Finding the biaxial strain in the (001) plane that gives ZrHfNi2Si4 (Pm) the wanted strain normal to the plane

The target is a strain normal to the plane of 1.958 % for ZrHfNi2Si4 (Pm), within 0.400 %. I varied the biaxial strain in the (001) plane and calculated each setting with PET-OMat-S in UPET. I can only run it at -3, -1.5, +1.5 and +3 %.

I started at +3 %. That gives -3.140 %.

The current value is too low. The relevant fact here is that a crystal that is stretched in a plane usually gets thinner across it. Following it, the next setting is -1.5 %. That run gives 1.904 %. That is close enough to the target of 1.958 %, and I stopped there.